# Search for a wanted elastic constant C13 among crystals of space group I4mm

Out of 9 crystals of space group I4mm, one with an elastic constant C13 of 100 GPa is wanted, within 2 GPa. The elastic constant C13 of each candidate is calculated separately, with PET-OMat-S in UPET 0.3.1. The following table gives the volume per atom of the candidates, based on earlier calculations.

```
candidate   volume per atom (Å³)
NbW2Si3Ge3                  14.9
TiCu2AgW                    14.7
TiNb2CN2                    10.8
AlNiCu                      12.1
AlCoCu                      11.9
WMo3Si4Ge4                  14.5
Al3NiCu                     13.5
Fe2Co2Pd3                   13.2
YVAl6                       17.2
```

Among crystals of space group I4mm, a larger volume per atom has mostly gone together with a lower elastic constant C13 in earlier results, and the search uses this to choose the next candidate.

A first calculation for AlNiCu gives an elastic constant C13 of 132 GPa.

This is too high, so the next candidate has a larger volume per atom: WMo3Si4Ge4, whose volume per atom is 14.5 Å³. It gives 84 GPa.

A linear estimate puts the target at a volume per atom of about 13.7 Å³. Of the remaining crystals, Al3NiCu comes closest with 13.5 Å³, and its calculation gives 99 GPa.

This crystal meets the requirement, and the search ends here.